The goal here is to find the thickness of a film with (110) faces at which BN (zinc blende) has a minimum direct gap of 0.72 eV, within 0.10 eV. We answer this with PBE, using VASP 6.6.1. Keep in mind that the settings are fixed in advance. Only 3.8, 6.4, 9 and 11.5 Å can be used.

We start at 11.5 Å. This gives 2.93 eV.
The first run was made at an extreme setting, and the result was above the target. This leaves settings on one side only. We therefore try 6.4 Å next and obtain 2.56 eV.
That step was in the right direction, but short of the target. A run further on, at 3.8 Å, gives 0.67 eV.
That is close enough to 0.72 eV, and no further runs are needed.